# The density of crystals that contain cadmium and a search for a target value

I have 9 crystals that contain cadmium to choose from and want one with a density of 5.4 g/cm³, within 0.1 g/cm³. The density is calculated with TPSS in VASP 6.6.1, candidate by candidate.

As a guide, here is the known mean atomic mass of each candidate.

| candidate | structure | mean atomic mass (u) |
|---|---|---|
| Zn3CdO4 | I-42m | 46.6 |
| CdS | wurtzite | 72.2 |
| CdAu3 | Fm-3m | 175.8 |
| MgCdTeS | R3m | 74.1 |
| CaCd2Sb2 | P-3m1 | 101.7 |
| ZnCd5Te6 | R3 | 116.1 |
| BeCdSn2As4 | I-42m | 82.3 |
| CdPbSe2 | R-3m | 119.4 |
| CdSe | zinc blende | 95.7 |

I choose the next candidate using a trend from earlier results: in crystals that contain cadmium, a higher mean atomic mass mostly comes with a higher density.

1. For CdS, the first crystal I calculate, the result is 4.6 g/cm³.
2. That is too low, so I turn to a crystal with a higher mean atomic mass: BeCdSn2As4, whose mean atomic mass is 82.3 u. It gives 5.4 g/cm³.

That matches the target of 5.4 g/cm³, and I stop after two runs.